PBE calculations in Quantum ESPRESSO are used to find the pressure at which the lattice parameter c of Ti2Ta3NbC6 (C2) equals 5.4289 Å to within 0.0050 Å. Runs are available at 0, 5, 10 and 20 GPa and at no other settings.

The first run, at 10 GPa, gives 5.3732 Å. The value obtained so far is too low. Since pressure usually shortens the lattice parameters, the next run uses 0 GPa, which gives 5.4303 Å. This is within the tolerance, so the search is complete.